### Screening of crystals of space group Pbcn for a given band gap

Among 8 crystals of space group Pbcn, we seek one with a band gap of 2.12 eV within 0.20 eV. The calculations use PBE0@PBE as implemented in GPAW 26.7.0, one candidate at a time. Structural relaxation preceded these calculations and used PBEsol. Each candidate is listed with its known mean atomic mass.

| candidate | mean atomic mass (u) |
|---|---|
| ZrO2 | 41.1 |
| SiO2 | 20.0 |
| SnO2 | 50.2 |
| TaAlO4 | 45.3 |
| Ir2Se3 | 124.3 |
| GeO2 | 34.9 |
| Os2Si3 | 92.9 |
| Ru2Si3 | 57.3 |

The choice of candidates follows a trend in earlier results for crystals of space group Pbcn. There, a higher mean atomic mass mostly comes with a smaller band gap.

TaAlO4 is calculated first. The result is 6.01 eV.

The value lies above the target, so we move to a higher mean atomic mass. Os2Si3 has 92.9 u and gives 2.16 eV.

It matches 2.12 eV within the tolerance. The search ends after two runs.